For SiSnPbC (Cm), we look for the pressure at which the lattice parameter a comes to 27.21 Å, allowing 0.03 Å either way. We use PET-MAD-S 1.6 in UPET for each calculation. One practical point before we go on: calculations can be done only at 0, 0.5, 1 and 1.5 GPa.

We start at 0 GPa and get 27.59 Å. So far the value is too high. Here some physics helps: pressure usually shortens the lattice parameters. Following that, we try 1 GPa and get 27.21 Å. This result is within the tolerance, and we are done after two runs.